Here we search for the biaxial strain in the (10-10) plane that gives Ge (P6_3/mmc) a mean nearest-neighbour distance of 2.4644 Å, with a tolerance of 0.0006 Å, by running PBEsol calculations in GPAW. Runs are available at 0, +0.75, +1.5 and +2.25 % and at no other settings.

Our starting point is 0 %, which gives 2.4579 Å.

The value so far is too low. We know that stretching a crystal usually moves its atoms apart, so the next setting to try is +1.5 %. It gives 2.4672 Å.

Drawing a straight line through the last two results, we expect the target near +1.05 %. We run at +0.75 %, the closest setting we can use, and get 2.4643 Å.

This lies within the tolerance, so we are done.